### Searching crystals that contain phosphorus for a wanted mean nearest-neighbour distance

Among 12 crystals that contain phosphorus, we looked for one with a mean nearest-neighbour distance of 2.631 Å, within 0.020 Å. The mean nearest-neighbour distance was calculated with rev-vdW-DF2 in VASP 6.6.1, candidate by candidate. For each candidate, the mean atomic mass was known in advance. The table gives it.

\begin{tabular}{lrr}
\hline
candidate & structure & mean atomic mass (u) \\
\hline
AlB2P3 & Cmcm & 23.6 \\
Cu2PBr & P-6m2 & 59.5 \\
TiWP2I2 & P-6m2 & 91.2 \\
GaAsP2Se6 & P2\_1 & 68.0 \\
AlAsPN & P3m1 & 36.7 \\
ZnCdPBr & R3m & 72.2 \\
Ni2PCl & P4mm & 46.0 \\
Mn2As3P2Br3 & P31m & 63.6 \\
PTeF & P-6m2 & 59.2 \\
WP2 & I4/mmm & 81.9 \\
RuWP2Br2 & P-6m2 & 84.4 \\
BSbP2 & P3m1 & 48.6 \\
\hline
\end{tabular}

Earlier results for crystals that contain phosphorus showed a pattern. Those with a higher mean atomic mass mostly had a larger mean nearest-neighbour distance. This guided the choice.

The first candidate was AlAsPN. Its mean nearest-neighbour distance came out as 2.103 Å.

That was too low. So a crystal with a higher mean atomic mass came next: WP2, with 81.9 u. It gave 2.620 Å.

This was the one. It met the target of 2.631 Å, and the search ended after two runs.